**The band gap of crystals that contain sulfur: selecting a candidate with a desired value**

Which of 14 crystals that contain sulfur has a band gap of 2.08 eV, to within 0.05 eV? To answer this, the band gap is calculated with HSE06@PBE in GPAW for one candidate at a time. The crystal structures had been relaxed beforehand with r2SCAN+D3(BJ).

Each candidate is listed below with its mean atomic mass, which does not need to be calculated.

| candidate | structure | mean atomic mass (u) |
|---|---|---|
| W3MoTe4S4 | Pm | 107 |
| W2SnSe2S4 | Cm | 86 |
| HgPbS2 | R3m | 118 |
| GeSnS4 | I4_1/a | 53 |
| In4Se3S | C2/m | 91 |
| WTeS | P6_3mc | 114 |
| ZrHfSe3S | Cm | 90 |
| In2SeS | P-3m1 | 85 |
| GaTlS2 | P-6m2 | 85 |
| Bi4SeS3Cl4 | Pm | 96 |
| Hf2TeSeS2 | P-1 | 105 |
| W2SeS3 | Pm | 90 |
| HfS3 | P2_1/m | 69 |
| HfPtSnS6 | Cm | 76 |

The choice is guided by a trend in earlier results for crystals that contain sulfur: those with a higher mean atomic mass mostly show a smaller band gap.

The search begins with GaTlS2, whose band gap is calculated to be 1.10 eV.

The result lies below the target. A candidate with a lower mean atomic mass is therefore selected, namely GeSnS4, at 53 u, and its calculation yields 2.05 eV.

This identifies the crystal sought, and the search concludes after two runs.